**Which biaxial strain in its plane gives the target minimum direct gap for Mo2SeS3 (single layer)**

The target was a minimum direct gap of 2.06 eV for Mo2SeS3 (single layer), with a tolerance of 0.01 eV, and the setting to find was the biaxial strain in its plane. All runs used HSE06@PBE in GPAW. Before these runs, the structures had already been relaxed with PBEsol. The calculations could only be run at 0, +0.5, +1 and +2 %.

I started at 0 %, which gave 2.31 eV. The result from the first run, made at an end setting, was too high. Because no setting existed past that end, the search could only continue in one direction, and +0.5 % gave 2.24 eV. From a linear estimate based on the last two runs, the target lay at about +1.79 %. I used +2 %, the nearest setting available, and got 2.06 eV. With that run inside the tolerance, the search was complete after three runs.